To find the biaxial strain in the (10-10) plane that gives LaSc2GaO6 (R3) a density of 5.648 g/cm³ (within 0.010 g/cm³), I ran UPET with PET-OMAD-S+D3(BJ) at several settings. We can only run it at -3.6, -2.4, -1.2 and 0 %.

I started at 0 %. That gave 5.527 g/cm³.

The value so far is too low. We know that stretching a crystal usually lowers its density. So I tried -2.4 % next. It gives 5.655 g/cm³.

This lies within the tolerance of the target. The search took two runs.